Task: among 11 crystals of space group P-6m2, locate one whose longitudinal speed of sound lies within 0.1 km/s of 6.0 km/s. Each candidate gets its own PBEsol calculation in the unnamed code.

The table lists the volume per atom of every candidate, taken from earlier calculations.

| candidate | volume per atom (Å³) |
|---|---|
| Lu2ScAlO6 | 12.118 |
| In2Ni3Sn | 16.762 |
| LaScO3 | 18.264 |
| Sc2AlGaO6 | 10.635 |
| Ta2Nb2VN5 | 10.234 |
| V2W3N5 | 9.424 |
| TiAgPt2 | 15.463 |
| Nb4MoC2N3 | 10.664 |
| CuRu3 | 13.043 |
| NbW2CN2 | 10.300 |
| Ir3Ru3W2 | 14.050 |

The choice follows a trend from earlier results: in crystals of space group P-6m2, the volume per atom and longitudinal speed of sound mostly move in opposite directions, so a larger volume per atom points to a lower longitudinal speed of sound.

The calculation for CuRu3, our first pick, gives 6.3 km/s. That is too high, so we move to a crystal with a larger volume per atom: Ir3Ru3W2, at 14.050 Å³. It gives 6.0 km/s. This crystal fits 6.0 km/s, so the search closes after two runs.